Search among films with (11-20) faces for a given electron affinity

The aim is to find which of 10 films with (11-20) faces has an electron affinity of 2.62 eV, within 0.07 eV. The electron affinity is calculated for one candidate at a time with HSEsol in the unnamed plane-wave code. Before the present calculations, each structure was relaxed with r2SCAN. The following values of the band gap come from earlier calculations on the candidates.

```
candidate,crystal structure,film,band gap (eV)
Si3Sn(11-20),P3m1,"6.0 Å, H-capped",2.658
NaCrS2(11-20),R-3m,8.8 Å,1.196
In5Sb2AsP2(11-20),R3m,6.5 Å,0.921
HgZnTe2(11-20),R3m,6.7 Å,1.782
Ga2BSbAs2(11-20),P3m1,3.9 Å,1.954
AlInBiAs(11-20),R3m,20.1 Å,0.593
Ga4SbAsP2(11-20),R3m,10.2 Å,1.161
Cs2O(11-20),R-3m,10.3 Å,1.693
Y2GaInN4(11-20),R-3m,8.4 Å,1.674
In4CdSb4S(11-20),R3m,4.5 Å,1.749
```

The candidates are films with (11-20) faces. For such films with (11-20) faces, earlier results link a larger band gap with a smaller electron affinity in most cases. The choice relies on this link.

1. For the first candidate, Cs2O(11-20), the electron affinity comes out as 1.08 eV.
2. The value falls short of the target, so the search moves to a smaller band gap. In5Sb2AsP2(11-20), at 0.921 eV, gives 4.36 eV.
3. On a linear estimate, the target corresponds to a band gap of about 1.331 eV. Among the candidates not yet tried, NaCrS2(11-20) is closest with 1.196 eV. Its result is 3.88 eV.
4. Above target. Next is Y2GaInN4(11-20), chosen for its larger band gap (1.674 eV), with the result 2.60 eV.

The calculation for Y2GaInN4(11-20) gives 2.60 eV, which meets the target of 2.62 eV after four runs.